Search over pressure for a set density in Ge2C3 (R3m)

For Ge2C3 (R3m), the question is which pressure gives a density of 5.373 g/cm³, to within 0.020 g/cm³. It is answered with rVV10 calculations in the unnamed plane-wave code. The choice of setting is confined to 0, 2, 4, 6 and 8 GPa.

A first run at 0 GPa yields 5.152 g/cm³. 2 GPa is chosen next because the value is too low and pressure raises the density. It gives 5.272 g/cm³.

Drawing a straight line through the last two results gives about 3.7 GPa, so the next run is at 4 GPa, the nearest setting. It gives 5.383 g/cm³. The result is close enough to the target, and no further runs are needed.